To identify which of 13 crystals that contain niobium has a shear modulus of 113.1 GPa, within 5.0 GPa, candidates are calculated singly with PBEsol in the unnamed plane-wave code. Earlier calculations give the following values of formation energy for the candidates.

```
candidate           formation energy (eV/atom)
Nb3Bi (Pm-3n)                          -0.0397
Ta3Nb (P4/mmm)                          0.0050
Hf2NbCN2 (P3m1)                        -1.4450
Nb2C (CdI2 type)                       -0.5521
Nb2PtSi2 (Immm)                        -0.7923
YNbN2 (P6_3/mmc)                       -1.6317
TiNbAl6 (P4/mmm)                       -0.4183
NbMoN2 (P-6m2)                         -0.8932
NbWSiC (P3m1)                          -0.2046
NbO2 (fluorite)                        -2.4122
K3Ta2NbO9 (P4/mmm)                     -2.6898
TaNbSe8 (P422)                         -0.5680
Nb2CuSi2 (Immm)                        -0.5811
```

As a guide, earlier data on crystals that contain niobium show that the shear modulus is mostly lower for those whose formation energy is higher.

The search starts with NbWSiC, which gives 97.7 GPa. The value lies below the target, so Nb2C, whose formation energy is lower at -0.5521 eV/atom, is calculated next. It gives 57.1 GPa. With Nb2C, the result moved away from the target instead of toward it. The formation energy evidently does not account for everything, and the search continues. Since the value falls short of the target, a crystal with a lower formation energy is chosen next. This is Hf2NbCN2, at -1.4450 eV/atom, which gives 183.4 GPa. A linear estimate based on the last two results points to a formation energy of about -0.9480 eV/atom, and NbMoN2, the nearest remaining candidate at -0.8932 eV/atom, yields 196.9 GPa. Contrary to expectation, NbMoN2 gave a result further from the target, so the formation energy is not the sole determinant. The search proceeds. Since the value exceeds the target, a crystal with a higher formation energy is chosen next. This is TaNbSe8, at -0.5680 eV/atom, which gives 37.5 GPa. A straight line through the last two results puts the target at a formation energy of about -0.7222 eV/atom. Of the remaining candidates, Nb2PtSi2 comes nearest (-0.7923 eV/atom) and gives 115.7 GPa. This matches the target within the tolerance, so this crystal is the one sought.